At which biaxial strain in the (0001) plane does the strain normal to the plane of WMo2N3 (P-3m1) reach −0.6 %, within 0.1 %? We answer this with PET-MAD-S 1.6 calculations in UPET. The available settings are -1.6, -0.8, +0.8 and +1.6 %. Runs at any other setting are not possible.

The first run, at −1.6 %, gives 1.1 %. From physics we know that a crystal that is stretched in a plane usually gets thinner across it. The current value is too high, so we move to −0.8 %. The result is 0.6 %. Fit a straight line to the last two points. It predicts the target at about +1.12 %. So we try +0.8 %, which gives −0.6 %. This is close enough to −0.6 %. The search ends after three runs.